## Locating a target refractive index among crystals that contain oxygen

The search concerns 11 crystals that contain oxygen, of which one with a refractive index of 2.215 (within 0.030) is wanted. Each refractive index is calculated separately with PBE in Quantum ESPRESSO 7.5. The candidates are listed below together with their band gap, taken from earlier calculations.

```
candidate          band gap (eV)
InHO2 (Pmn2_1)             1.773
SiO2 (P3_221)              5.703
Ba2LuNbO6 (Fm-3m)          3.015
CaV2O6 (C2/m)              2.716
Sr2TaGaO6 (I4/m)           4.128
Y2Zr2O7 (Fd-3m)            2.908
ZrTiO4 (P-42_1m)           2.330
SiO2 (Fd-3m)               5.419
MgO (P6_3/mmc)             3.283
HfO2 (rutile)              3.929
Y2O3 (Pbcn)                4.345
```

The choice is guided by earlier results for crystals that contain oxygen, in which those with a larger band gap mostly have a lower refractive index. The first candidate is SiO2 (Fd-3m), for which a refractive index of 1.442 is obtained. As the value is too low, ZrTiO4 is calculated next, its band gap being smaller at 2.330 eV. The result is 2.498. Linear estimation from the last two results gives a band gap of about 3.158 eV. The nearest remaining candidate, MgO (3.283 eV), is calculated and gives 1.738. From a linear estimate through the last two results, the target corresponds to a band gap of about 2.685 eV. The closest remaining candidate is CaV2O6, with 2.716 eV, which yields 1.932. The search ends without a match. The band gap of the wanted crystal is placed between 2.330 eV and 2.716 eV by the results so far and by the rule that guided the search. None of the candidates not yet tried lies in that range. Closest was CaV2O6, at 1.932.